We look among 8 crystals with the cubic Laves structure for one with a density of 9.98 g/cm³, within 0.40 g/cm³. Each candidate is calculated separately with LDA in the unnamed code.

The mean atomic mass is already known for every candidate and is listed below.

| candidate | mean atomic mass (u) |
|---|---|
| LaMg2 | 63 |
| TiBe2 | 22 |
| TiCo2 | 55 |
| NaPt2 | 138 |
| Au2Bi | 201 |
| SrIr2 | 157 |
| ScAl2 | 33 |
| Ti2Co | 52 |

Earlier results for crystals with the cubic Laves structure show that those with a higher mean atomic mass mostly have a higher density. We use this to decide which candidate to try next.

Our first candidate, ScAl2, gives 3.17 g/cm³. As the value falls short of the target, the next candidate is chosen with a higher mean atomic mass. This is NaPt2 (138 u), which yields 13.48 g/cm³. That is too high, so the next candidate has a lower mean atomic mass: LaMg2, with 63 u. It gives 3.96 g/cm³. So the search finds nothing. Taken together, the results and the search rule say the mean atomic mass of the wanted crystal should lie between 63 u and 138 u. When we check the candidates still left, none lies in that range. For the record, the best result was 13.48 g/cm³, for NaPt2.